**Screening crystals of two elements for a target density**

The search covers 12 crystals of two elements and looks for a density of 4.48 g/cm³, allowing 0.40 g/cm³. Candidates are calculated singly with revPBE, using GPAW. For all candidates the mean atomic mass is known in advance, as the following table shows.

```
candidate     structure  mean atomic mass (u)
HfC         zinc blende                 95.25
TaW3              Pm-3n                183.12
ZrAs        zinc blende                 83.07
InSb          CsCl type                118.29
NiPt2          fluorite                149.62
In2Pt      antifluorite                141.57
GaN         zinc blende                 41.87
GePb        zinc blende                139.91
ZrAs           P6_3/mmc                 83.07
AlNi               Amm2                 42.84
ZrO2           I4_1/amd                 41.07
CdO         zinc blende                 64.20
```

Earlier results for crystals of two elements indicate that a higher mean atomic mass mostly goes with a higher density, and the workflow uses this to choose among the candidates. Starting the search, ZrAs (zinc blende) is calculated first and gives 4.90 g/cm³. Since the result lies above the target, a crystal with a lower mean atomic mass is taken next: CdO, at 64.20 u, which gives 6.17 g/cm³. For CdO the value moved away from the target, which the rule of thumb did not predict. The mean atomic mass therefore does not decide the outcome alone, and the search continues. With the last result too high, AlNi is chosen next for its lower mean atomic mass of 42.84 u. Its calculation gives 5.61 g/cm³. This is too high, so the next candidate should have a lower mean atomic mass. The choice is ZrO2, whose mean atomic mass is 41.07 u, and it gives 4.65 g/cm³. Since the result lies within the tolerance around the target of 4.48 g/cm³, this crystal is the one sought, and the search is complete.